For CoTe (NiAs type), we want the biaxial strain in the (0001) plane that gives a mean nearest-neighbour distance of 2.6388 Å within 0.0010 Å. Calculations with MACE-MPA-0 in MACE settle this. We can run the calculations at -1.5, -0.75, 0, +0.75 and +1.5 %, and at no other settings.

At 0 %, the first result is 2.6248 Å. Because stretching a crystal usually moves its atoms apart, a value that is too low calls for +0.75 % next. This run gives 2.6368 Å. The step helped but did not go far enough. At +1.5 %, further along, the result is 2.6420 Å. The search stops without a setting that hits 2.6388 Å within the tolerance. The results for the neighbouring settings +0.75 % and +1.5 % bracket the target, and +0.75 % is the closer of the two, at 2.6368 Å. A linear estimate places the target at roughly +1.04 %.

Here is the full list of runs, kept in the order in which they were made.

| strain (%) | mean nearest-neighbour distance (Å) |
|---|---|
| 0 | 2.6248 |
| 0.75 | 2.6368 |
| 1.5 | 2.6420 |